# Matching a target formation energy within a set of crystals that contain potassium

Which of 15 crystals that contain potassium has a formation energy of −3.36 eV/atom, within 0.10 eV/atom? To find out, we calculate the formation energy for one candidate after another with WC in SIESTA. The table below collects the mean nearest-neighbour distance for every candidate, taken from earlier calculations.

| candidate | structure | mean nearest-neighbour distance (Å) |
|---|---|---|
| KNaHI | P4mm | 2.629 |
| KNaGa2O4 | P1 | 2.134 |
| K2BrCl | R-3m | 3.186 |
| K2PtCl6 | Fm-3m | 2.577 |
| KSrTi2O6 | P4/mmm | 2.110 |
| KBaI3 | Pnma | 3.396 |
| KAuS | Cmcm | 2.621 |
| K4NaCl5 | R-3m | 3.055 |
| CsKHfF6 | P3m1 | 2.192 |
| KLaZr2O6 | Amm2 | 2.197 |
| K2Li2TeS | Imma | 2.840 |
| K4ZnP2 | C222_1 | 2.843 |
| KLaTi2O6 | Amm2 | 2.094 |
| K4ZnSb2 | C222_1 | 3.093 |
| KLaHf2O6 | Amm2 | 2.191 |

The choice is guided by a pattern seen in earlier results for crystals that contain potassium: a larger mean nearest-neighbour distance mostly comes with a higher formation energy.

For K4ZnSb2, the first candidate, the calculation yields −0.44 eV/atom. Because the result is too high, we choose KLaTi2O6 next, whose mean nearest-neighbour distance of 2.094 Å is smaller. Its value is −3.29 eV/atom. That matches the target of −3.36 eV/atom closely enough, and this crystal is the one the search was after.